The task is to find, among 9 crystals that contain germanium, a crystal whose effective hole mass is 1.673 mₑ to within 0.090 mₑ. Each candidate is calculated separately using SIESTA with PBE. The starting point was a set of structures relaxed earlier with PBEsol. Before choosing, I collected the band gap of each candidate from earlier calculations, as shown in the following table.

| candidate | structure | band gap (eV) |
|---|---|---|
| HfSiGePbO8 | Imm2 | 0.57 |
| HfSi2GeO8 | Pm | 1.84 |
| ZrPtGe | half-Heusler | 1.25 |
| Hf2SiGeO8 | Pm | 2.48 |
| ZnCdGe2O6 | R3 | 1.96 |
| Si5Ge6Pb | C2 | 0.44 |
| Al2Ga2GeO8 | C2/m | 2.96 |
| Si5GeC6 | Cm | 1.36 |
| ZrHfGeSnO8 | Pmmm | 1.20 |

For crystals that contain germanium, the effective hole mass is mostly larger where the band gap is larger, according to earlier results. This guided my choice. First I calculated ZrHfGeSnO8, and the effective hole mass is 1.926 mₑ. Since the result is too high, I moved to HfSiGePbO8, whose band gap is smaller at 0.57 eV. The result is 1.672 mₑ. With this result, I have found the crystal I was looking for, after two runs.